The question is which biaxial strain in the (0001) plane gives TaNbC2 (P-6m2) a density of 9.405 g/cm³, within 0.020 g/cm³. It is answered by calculations with PET-OMat-S, carried out in UPET 0.3.1. Calculations are available only at the following settings: -0.8, 0, +0.8 and +1.6 %.

A first calculation at 0 % gives 9.292 g/cm³.

As the result to date is too low, and because stretching a crystal usually lowers its density, the search moves to -0.8 %. This gives 9.415 g/cm³. That is close enough to 9.405 g/cm³, and no further runs are made. In total two runs were needed.